The target is a band gap of 5.9 eV, with a tolerance of 0.2 eV, among 12 crystals of space group P4_2/mnm. Each candidate is calculated separately with LDA in Quantum ESPRESSO. Earlier calculations give the mean nearest-neighbour distance for every candidate, listed below.

| candidate | mean nearest-neighbour distance (Å) |
|---|---|
| CdO | 2.1344 |
| TiO2 | 1.9303 |
| InP | 2.5017 |
| GeO2 | 1.8730 |
| SiO2 | 1.7551 |
| AlN | 1.8552 |
| BeO | 1.5984 |
| MoO2 | 1.9427 |
| GaP | 2.3168 |
| Ge | 2.4318 |
| ZnO | 1.9139 |
| VO2 | 1.8820 |

The choice follows a trend seen in earlier results for crystals of space group P4_2/mnm: those with a larger mean nearest-neighbour distance mostly have a smaller band gap.

1. First up is BeO. Its band gap comes out at 7.5 eV.
2. That is too high, so the next pick has a larger mean nearest-neighbour distance: SiO2, with 1.7551 Å. It gives 5.8 eV.

That is within the tolerance, so this crystal is the one being looked for.